# ZrTaSiGe (Pmm2): finding the pressure that gives the wanted lattice parameter c

At what pressure does the lattice parameter c of ZrTaSiGe (Pmm2) reach 4.770 Å, within 0.010 Å? We answer this with PBE calculations in GPAW. Keep the available settings in mind. They are 0, 4, 8 and 16 GPa, and nothing in between.

The first try is at 0 GPa, and it gives 4.856 Å.

With the value too high, we look to what we know: pressure usually shortens the lattice parameters. This points to 4 GPa, which gives 4.775 Å. That falls within the tolerance. We are done after two runs.